This section concerns the pressure needed for the band gap of GaBPN (P3m1) to reach 2.055 eV, within a tolerance of 0.020 eV. I ran PBE0@PBE calculations in GPAW at successive settings. All calculations start from structures that I relaxed previously with PBE. Calculations can be carried out only at the following settings: 0, 5, 10 and 15 GPa.

I started the search at 0 GPa, which gave 1.911 eV.
My first run, at an end of the range of settings, fell short of the target. With every remaining setting on one side of it, I continued with 10 GPa and obtained 2.177 eV.
A straight line through the last two runs reaches the target at about 5.4 GPa. The nearest available setting is 5 GPa, which gave 2.055 eV.
This is close enough to 2.055 eV to fall within the tolerance, so no further runs were needed.

All runs described above are collected below in the order in which they were made.

```
pressure (GPa)  band gap (eV)
0                       1.911
10                      2.177
5                       2.055
```